The search described below seeks the strain along [1-100] under uniaxial stress at which NiAuO2 (P6_3/mmc) has a volume per atom of 11.26 Å³, within 0.01 Å³, with every run done with PBEsol in VASP 6.6.1. Runs are available at -3, -1.5, 0, +1.5 and +3 % and at no other settings, which means the setting in question can only be one of these.

At 0 %, the first value obtained is 11.15 Å³. It is known that stretching a crystal usually gives it more volume. With the current value too low, this pointed the search toward +1.5 %, and the run there gave 11.20 Å³. A linear estimate from the last two results places the target near +3.3 %. The closest setting available is +3 %, where the value is 11.26 Å³. That is close enough to 11.26 Å³ to fall within the tolerance, and no further runs were needed.